The question here is at which biaxial strain in the (0001) plane the volume per atom of Ge3Sn (R3m) reaches 27.057 Å³, within 0.030 Å³. We'll answer it with SevenNet-0 calculations in SevenNet 0.13.0. Keep in mind that the choices are -1, -0.5, 0, +0.5 and +1 %. We can't do a run at any other setting.

We start at 0 % and get 26.914 Å³. So far the result is too low. The physics helps here: stretching a crystal usually gives it more volume. Following that, we pick +1 %, which comes out at 27.179 Å³.

The linear estimate from the last two runs puts the target at about +0.54 %. At +0.5 %, the nearest option, we get 27.054 Å³. This result meets the target within the tolerance, and with three runs made, we're finished.